We want to find the share of S replaced by Te that brings the lattice parameter a of GeS (single layer) to 4.15 Å, within 0.03 Å. The lattice parameter a is calculated with MACE-MPA-0, using MACE. Runs are possible at 0, 25, 50 and 75 % and at no other setting.

The first run, at 25 %, gives 3.77 Å.

This is too low, and one run alone does not show which way to go, so a second run is made at 0 %. It gives 3.63 Å.

A straight line through the last two runs reaches the target at about 93 %. The nearest available setting is 75 %, which gives 4.15 Å.

That result is close enough to 4.15 Å, and the search stops.

A complete record of the runs, kept in the order in which they were made, is given below.

```
share replaced (%)  a (Å)
25                   3.77
0                    3.63
75                   4.15
```